**The shear modulus of crystals of space group P-43m and the search for a target value**

Sought: a crystal among 10 crystals of space group P-43m with a shear modulus of 40 GPa, to within 2 GPa. Calculations use PBE in GPAW, one candidate after another. The table lists the formation energy for each candidate, taken from earlier calculations.

```
candidate,formation energy (eV/atom)
Al3GaSb4,-0.1744
K4SnS4,-0.9665
Y4P2Se3,-1.2267
Al4PN3,-0.8863
Rb4SnS4,-0.9632
NaLi4Ag3S4,-0.7937
Si3As4,-0.0152
Cs4SnS4,-1.0016
SiGe7,0.0098
Ga3AlAs4,-0.3784
```

The choice rests on earlier results for crystals of space group P-43m, in which a higher formation energy mostly comes with a higher shear modulus. The search starts with Cs4SnS4, which gives 5 GPa. That is too low, so a crystal with a higher formation energy comes next: Ga3AlAs4, with −0.3784 eV/atom. It gives 40 GPa. This crystal is the one that was looked for, so the search ends here.